Screening films with (001) faces by ionisation energy

Calculations with HSE06@PBE in GPAW 26.7.0 are run on 13 films with (001) faces, one after the other, until one has an ionisation energy of 4.90 eV within 0.20 eV. All structures had first been relaxed using r2SCAN.

Earlier calculations provide the band gap for all candidates. They are listed here.

```
candidate,crystal structure,film,band gap (eV)
AlN(001),–,"8 Å, Al at the surface",4.4
TaInO4(001),P2/c,5.2 Å,4.5
Li4PH(001),I4_1/a,9.0 Å,2.2
Li9Bi2Sb(001),Immm,7.0 Å,1.0
MgHf2O5(001),Cmcm,15.5 Å,5.2
SrH2(001),Pnma,10.8 Å,4.0
MgSiO3(001),C2/c,4.9 Å,5.1
InCl(001),Cmcm,11.3 Å,2.4
PtSnSe(001),P2_13,9.5 Å,0.9
Cs2Se(001),Pnma,21.4 Å,2.4
SnO2(001),Fd-3m,8.9 Å,2.7
Si3Sn(001),Cmcm,"8.0 Å, H-capped",1.8
CsReO4(001),I4_1/amd,7.3 Å,6.0
```

Earlier results for films with (001) faces show that those with a larger band gap mostly have a higher ionisation energy. This guides the choice. The search begins with Cs2Se(001). The calculated ionisation energy is 3.45 eV. The result falls short of the target. We move to SrH2(001), with a larger band gap of 4.0 eV, and get 5.05 eV. This meets the target of 4.90 eV. The search ends here.